Identifying a crystal with a specified minimum direct gap among crystals of four elements

Calculations with PBE in GPAW were used to find which of 14 crystals of four elements has a minimum direct gap of 2.7 eV, within 0.1 eV. We calculated one candidate at a time. The crystal structures had been relaxed beforehand with a different method, PBEsol. For all candidates, the mean atomic mass is known in advance, as listed below.

```
candidate,structure,mean atomic mass (u)
Cs2Pb2I3Br3,Cmmm,130
LaIn2SbO6,P-3m1,59
ScAl2In3N6,P3m1,44
KNaTiO3,C2/c,26
YAl2InN4,P2/m,39
BaZrP2O8,P-3m1,35
MgZnIn4O8,F-43m,48
GaIn2AsP2,Imm2,73
Al2GaSb2As,Imm2,74
YGa3In2N6,P3m1,51
MgSn2PbO6,P4/mmm,56
LaScGaN3,I4mm,49
Sr2ZrTiO6,P4mm,41
MgZnHg2Se4,Pmm2,101
```

For crystals of four elements, earlier results indicate that the minimum direct gap is mostly smaller where the mean atomic mass is higher. The choice of candidates follows this trend. The first calculation, for Al2GaSb2As, gave 0.6 eV. Since the value was below the target, we chose a crystal with a lower mean atomic mass. The choice was KNaTiO3, at 26 u, which gave 3.8 eV. Drawing a straight line through the last two results gives a mean atomic mass of about 42 u for the target. We chose Sr2ZrTiO6, at 41 u, and obtained 2.7 eV. It is therefore the crystal that was looked for. The search required three runs.